I sought the biaxial strain in the (0001) plane at which the mean nearest-neighbour distance of BN (wurtzite) reaches 1.5787 Å within 0.0007 Å, using PBE calculations in Quantum ESPRESSO. Calculations can be carried out only at the following settings: -0.75, 0, +0.75 and +1.5 %.

I began at 0 % and obtained 1.5669 Å. The value obtained so far was too low. Since stretching a crystal usually moves its atoms apart, I chose +0.75 % as the next setting, which gave 1.5770 Å. The value moved toward the target without reaching it. I therefore continued to +1.5 % and obtained 1.5807 Å. Neither +0.75 % nor +1.5 % brought the result within the tolerance, although these adjacent settings bracket the target of 1.5787 Å. The best of the two is +0.75 %, at 1.5770 Å. By linear interpolation, the target would be met at approximately +1.09 %.